One at a time, 12 crystals of three elements are calculated with PET-MAD-S 1.6 in UPET until one has a mean nearest-neighbour distance of 1.96 Å, within 0.04 Å. Each candidate's mean atomic mass is known beforehand. The values are as follows.

\begin{tabular}{lrr}
\hline
candidate & structure & mean atomic mass (u) \\
\hline
BaLiH3 & cubic perovskite & 29 \\
AlInP2 & P-4m2 & 51 \\
BaAsF & Cmcm & 77 \\
ScH2F & P4/mmm & 16 \\
Sc2AlN3 & C2/m & 26 \\
BaInPt & P-6m2 & 149 \\
ZrPtGe & half-Heusler & 120 \\
AlGa2P3 & P3m1 & 43 \\
ZrNbC2 & P4/mmm & 52 \\
Hg3PbS4 & P-43m & 117 \\
BaZrSb6 & C2/m & 120 \\
Al3GaO6 & Cm & 25 \\
\hline
\end{tabular}

In earlier results for crystals of three elements, the mean nearest-neighbour distance was mostly larger where the mean atomic mass was higher. This rule, limited to crystals of three elements, informs the selection.

The search starts with BaLiH3, whose mean nearest-neighbour distance comes out at 2.16 Å. Since the value is too high, ScH2F is chosen for its lower mean atomic mass of 16 u. Its result is 1.96 Å. This is the crystal in question, and the search ends.